### FeSbO2F2 (C2/c): steering its band gap with the biaxial strain in the (001) plane

Which biaxial strain in the (001) plane brings the band gap of FeSbO2F2 (C2/c) to 0.489 eV, give or take 0.010 eV? Runs with PBEsol in GPAW 26.7.0 settle it. The available runs cover -1.6, -0.8, 0, +0.8 and +1.6 % and nothing in between.

Starting from -1.6 %, the calculation gives 0.428 eV.

With the first run at an extreme setting already falling short, the search can move in one direction only. It continues with 0 % and obtains 0.561 eV.

Drawing a straight line through the last two points puts the target near -0.87 %. The closest setting we can use is -0.8 %, and it yields 0.495 eV.

This lies close enough to the target to end the search.